**How I found the uniaxial strain along x for a chosen pressure in Zr (hcp)**

To find the uniaxial strain along x that brings the pressure of Zr (hcp) to 0.9 GPa (within 0.2 GPa), I ran a series of LDA calculations in the unnamed plane-wave code. For this I'm restricted to runs at -3, -2.5, -2, -1.5, -1, +0.5, +1, +1.5, +2, +2.5 and +3 %.

I started at -3 % and got 2.8 GPa. So far the value is too high. We know that stretching a crystal lowers the pressure in it, so the next setting I tried was -2 %. It gave 2.0 GPa. From a linear estimate on the last two runs, the target should be at about -0.62 %. I went with -1 %, the nearest option, and it gives 1.0 GPa. That is within the tolerance, so I stopped there.